**Dependence of the density of InAg3 (Cu3Au type) on strain along [111] under uniaxial stress**

The aim is the strain along [111] under uniaxial stress giving InAg3 (Cu3Au type) a density of 9.53 g/cm³, within 0.01 g/cm³, found by PET-OMat-S calculations in UPET. The computed data cover only the settings 0, +1.2, +2.4 and +3.6 %.

The search starts at 0 %, with 9.58 g/cm³.

The value so far is too high. Since stretching a crystal usually lowers its density, the next run uses +1.2 %, which gives 9.53 g/cm³.

The result matches the target of 9.53 g/cm³ within the tolerance, so the search ends after two runs.